## Finding the thickness of a film with (11-20) faces that gives TiVC2 (R-3m) a desired surface energy

At which thickness of a film with (11-20) faces does the surface energy of TiVC2 (R-3m) come to 2.852 J/m², within a tolerance of 0.010 J/m²? To answer this, a series of MACE-MPA-0 calculations was run in MACE. Calculations are available only at 4.5, 6, 7.5 and 9 Å, so the answer can be given only in terms of these settings.

The first setting tried is 6 Å, which gives 2.934 J/m². This is too high, and a single run does not show in which direction the setting should move, so a second run is made at 7.5 Å, giving 2.882 J/m². The change went the right way without going far enough, so a run further along, at 9 Å, follows. It gives 2.849 J/m². With this value inside the tolerance, the search is complete, having taken three runs in total.

All of the calculations mentioned in this section are gathered in the following table, which preserves the order in which they were made.

```json
[
  {"thickness (Å)": 6, "surface energy (J/m²)": 2.934},
  {"thickness (Å)": 7.5, "surface energy (J/m²)": 2.882},
  {"thickness (Å)": 9, "surface energy (J/m²)": 2.849}
]
```